The question for GaBPN (P-6m2) is at which biaxial strain in the (0001) plane its density reaches 3.53 g/cm³, within 0.02 g/cm³. We answer it with RPBE+D3 calculations in GPAW. Runs exist for -2.4, -1.2, 0, +1.2 and +2.4 % and for no other settings, so the question has to be answered on this grid.

The first run, at 0 %, gives 3.36 g/cm³. As stretching a crystal usually lowers its density, and the present value is too low, the search moves towards -1.2 %. With this setting we obtain 3.44 g/cm³. A linear estimate based on the last two runs places the target at roughly -2.5 %. At -2.4 %, the closest setting we can use, the result is 3.53 g/cm³. This result is close enough to the target of 3.53 g/cm³, and the search stops after three runs.

All of the runs discussed so far are collected in the following table in the order they were carried out.

| strain (%) | density (g/cm³) |
|---|---|
| 0 | 3.36 |
| -1.2 | 3.44 |
| -2.4 | 3.53 |